I was looking for one among 12 films with (0001) faces that contain silicon with a work function of 4.25 eV, to within 0.03 eV. Each candidate was calculated in turn in Quantum ESPRESSO using PBEsol. The mean nearest-neighbour distance of each candidate was already known from earlier calculations:

```
candidate       crystal structure                     film  mean nearest-neighbour distance (Å)
Mo6SiSn(0001)                   –   9 Å, Si at the surface                               2.6383
NbSi2(0001)                P6_422                    6.6 Å                               2.5788
Rh3Si2(0001)                    –  10 Å, Rh at the surface                               2.3925
PtRh2Si2(0001)                  –  10 Å, Pt at the surface                               2.3801
Co3Si(0001)              P6_3/mmc                    3.9 Å                               2.3950
WSi2(0001)                 P6_222                   11.0 Å                               2.4965
NiRh2Si2(0001)                  –  10 Å, Ni at the surface                               2.3466
Zr6SiCN2(0001)                  –  10 Å, Si at the surface                               2.2679
VSi2(0001)                 P6_422                   10.5 Å                               2.4641
MoSi2(0001)                P6_222                    6.6 Å                               2.5098
CoRh2Si2(0001)                  –  10 Å, Co at the surface                               2.3537
TaSi2(0001)                P6_222                   10.9 Å                               2.5749
```

Among films with (0001) faces that contain silicon, earlier results showed mean nearest-neighbour distance and work function mostly moving in opposite directions: a larger mean nearest-neighbour distance usually meant a smaller work function. This guided the choice. I started with Co3Si(0001), which gave 4.94 eV. That was too high, so I took a crystal with a larger mean nearest-neighbour distance next: NbSi2(0001), with a mean nearest-neighbour distance of 2.5788 Å. It gave 4.15 eV. From a linear estimate based on the last two results, the target corresponded to a mean nearest-neighbour distance of roughly 2.5555 Å. The closest remaining candidate was TaSi2(0001), at 2.5749 Å, which gave 4.25 eV. With this crystal inside the tolerance, the search was complete after three runs.